### Cu2SnPbS5 (P3m1): adjusting pressure to reach a set mean nearest-neighbour distance

To find the pressure at which the mean nearest-neighbour distance of Cu2SnPbS5 (P3m1) comes to 2.5303 Å within 0.0006 Å, we ran rev-vdW-DF2 calculations in VASP. Runs were only possible at 0, 0.5, 1 and 2 GPa.

The search began at 0 GPa. The result was 2.5352 Å.

Because pressure usually brings the atoms closer together and the last result was too high, the next setting followed directly: 0.5 GPa. Its run gave 2.5321 Å.

Following a straight line through the last two points, the target should be reached near 0.79 GPa. We used 1 GPa, the nearest available setting, and obtained 2.5293 Å.

No setting met the target. 0.5 GPa and 1 GPa are neighbours among the available settings and their results bracket 2.5303 Å, but neither was within the tolerance. The closest was 1 GPa, with 2.5293 Å. A straight line between the two results reaches the target at about 0.82 GPa.

The table below lists every run in the order it was carried out.

```
pressure (GPa)	mean nearest-neighbour distance (Å)
0	2.5352
0.5	2.5321
1	2.5293
```